Using VASP 6.6.1 with PBEsol, we calculate the density of states near the Fermi level of 10 films that contain silicon, one at a time, until one reaches 0.33 states/eV per atom within 0.02 states/eV per atom.

We start from the mean nearest-neighbour distance of the candidates, as found in earlier calculations.

```
candidate       crystal structure    film  mean nearest-neighbour distance (Å)
WSiC2(11-20)                  R3m   9.3 Å                                 1.90
YNi2Si2(100)               I4/mmm   7.9 Å                                 2.37
FeMoSi2(001)                 P2_1   9.4 Å                                 2.35
NiRuSi(10-10)               P-62m   5.8 Å                                 2.39
SiC(100)                     Ama2   5.7 Å                                 1.69
NiPtSiGe(100)              Pmn2_1   5.2 Å                                 2.32
HfTiSi4(110)                 F222   8.5 Å                                 2.53
TaSiGe(0001)               P3_212  11.1 Å                                 2.59
NiPdSi4(11-20)               R-3m   5.9 Å                                 2.35
NbSi2B(11-20)                 R3m   4.7 Å                                 2.18
```

Among films that contain silicon, a larger mean nearest-neighbour distance has mostly gone with a higher density of states near the Fermi level in earlier results. We use this to pick candidates.

Starting with TaSiGe(0001), we obtain a density of states near the Fermi level of 0.68 states/eV per atom. The value is above the target. The next candidate should have a smaller mean nearest-neighbour distance. NbSi2B(11-20) has 2.18 Å, and it gives 0.48 states/eV per atom. By a linear estimate the target lies at a mean nearest-neighbour distance of about 1.87 Å. WSiC2(11-20) (1.90 Å) is the nearest candidate left and gives 0.41 states/eV per atom. The result is above the target. Next is SiC(100), with a smaller mean nearest-neighbour distance of 1.69 Å, giving 0.34 states/eV per atom. The search ends here, since this crystal is the one that matches 0.33 states/eV per atom.